In this exercise, we search 13 films that contain silicon for one with a density of states near the Fermi level of 0.528 states/eV per atom, to within 0.020 states/eV per atom. Each candidate is calculated separately with PBE in VASP. We start from the mean nearest-neighbour distance of each candidate, which earlier calculations provide. The values are collected below.

| candidate | crystal structure | film | mean nearest-neighbour distance (Å) |
|---|---|---|---|
| NiPtSiGe(100) | Pmn2_1 | 5.3 Å | 2.3422 |
| NiPdSi2(100) | P2_1 | 13.6 Å | 2.3772 |
| HfTaSi4(001) | – | 9 Å, Hf at the surface | 2.6029 |
| PdSi(001) | Pnma | 9.3 Å | 2.4396 |
| CoNiSi2(010) | Pmc2_1 | 17.5 Å | 2.2637 |
| YTiSi(100) | P4/nmm | 8.1 Å | 2.7167 |
| CoNi3Si3Sn(100) | – | 8 Å, Sn at the surface | 2.3068 |
| Ni2PtSi3(111) | – | 13 Å, Pt at the surface | 2.2786 |
| ZrHfSi2(100) | – | 11 Å, Zr at the surface | 2.6215 |
| HfSi2(001) | Cmcm | 5.5 Å | 2.5381 |
| Ti5Al2Si8(010) | – | 10 Å, Al at the surface | 2.5264 |
| YCoIrSi2(100) | I-4m2 | 4.0 Å | 2.3666 |
| Ni2HgSi(110) | P4/mmm | 12.1 Å | 2.4438 |

Earlier results for films that contain silicon show that those with a larger mean nearest-neighbour distance mostly have a higher density of states near the Fermi level. We use this to guide the choice.

Our first run is for CoNiSi2(010), which gives 0.431 states/eV per atom. We need a higher result, which points to a larger mean nearest-neighbour distance. NiPtSiGe(100), with 2.3422 Å, gives 0.452 states/eV per atom. A straight line through the last two results puts the target at a mean nearest-neighbour distance of about 2.6263 Å. Of the remaining candidates, ZrHfSi2(100) (2.6215 Å) comes nearest, and it gives 0.518 states/eV per atom. That is close enough to the target of 0.528 states/eV per atom, so the search ends with this crystal after three runs.